For Ga2Se3 (P6_122), the thickness of a film with (0001) faces is sought at which the electron affinity equals 4.6 eV within a tolerance of 0.1 eV. The electron affinity is calculated with PBEsol using GPAW. Calculations are available only at 6.4, 9.6, 12.8 and 16 Å.

At 12.8 Å, the starting point, the calculation gives 4.8 eV.

The value lies above the target, but with only one point the direction in which to proceed is undetermined. A run at 9.6 Å gives 4.6 eV.

This satisfies the tolerance. The search therefore ends, having required two runs in total.